Among 14 crystals of three elements, which one reaches a minimum direct gap of 1.7 eV, within 0.2 eV? Calculations with HSE06@PBE in GPAW 26.7.0 go through them one at a time. The geometries come from an earlier relaxation with r2SCAN.

Here is the mean atomic mass of every candidate, which is known beforehand.

| candidate | mean atomic mass (u) |
|---|---|
| Sr3AlAs3 (Cmce) | 74 |
| ZnSnO3 (R-3) | 46 |
| Ge2PbTe3 (Immm) | 123 |
| Pb5SeS4 (C2/m) | 124 |
| Ba2Sb2O5 (P2_1/c) | 66 |
| Ba2BeN2 (I4/mmm) | 62 |
| HfGeO4 (I4_1/a) | 53 |
| TaRhO4 (I4_1md) | 58 |
| Mg2As2O7 (C2/m) | 28 |
| AlGa2N3 (Imm2) | 35 |
| NaAgO (I4/mmm) | 49 |
| AlIn2Sb3 (I-4m2) | 104 |
| MgGe3O7 (C2) | 32 |
| Sr3Nb2O8 (R-3m) | 44 |

Previous results for crystals of three elements point to a simple pattern. Where the mean atomic mass is higher, the minimum direct gap is mostly smaller, and the search follows that.

Candidate one is MgGe3O7, and it gives 4.9 eV.

Above target. Next is Sr3AlAs3, chosen for its higher mean atomic mass (74 u), and it gives 1.7 eV.

That is a match, which ends the search after two runs.